The study seeks the strain along [0001] under uniaxial stress at which GeSb2S4 (R3m) has a volume per atom of 24.11 Å³, within 0.02 Å³. We run rVV10 in the unnamed code to find it. Runs are available at -1, -0.5, 0, +0.5 and +1 % and at no other setting.

The first run, at 0 %, gives 24.27 Å³.

It is known that stretching a crystal usually gives it more volume. As the present result is too high, the search continues with -1 % and finds 24.12 Å³.

The result lies within the tolerance, which ends the search after two runs.